Here the target is an electron affinity of 3.69 eV, within 0.06 eV. There are 8 sheets that contain selenium to choose from. We work through them one at a time with r2SCAN+D3(BJ) in GPAW. Before these calculations, each crystal structure had been relaxed with PBE+D3(BJ). The table shows the band gap for every candidate, taken from earlier calculations.

```
candidate                     form  band gap (eV)
GeSn2Se6              single layer          0.605
Al2SeS                    3 layers          1.849
SnSe2                     2 layers          0.890
Bi2Se3                    2 layers          0.727
BiSbTeSe2  turned 180°, Se over Se          1.034
Bi2Te2Se                  2 layers          0.710
GeSnSe4                   3 layers          0.220
GaSe       turned 180°, Se over Se          2.169
```

Earlier results for sheets that contain selenium show a pattern. Those with a larger band gap mostly have a smaller electron affinity. This guides our choice.

1. BiSbTeSe2 comes first. Its electron affinity is 4.56 eV.
2. This is above the target. Next comes Al2SeS, whose band gap is larger: 1.849 eV. It gives 4.09 eV.
3. That is too high. So we pick a crystal with a larger band gap: GaSe, whose band gap is 2.169 eV. It gives 3.70 eV.

That matches 3.69 eV. The search ends after three runs.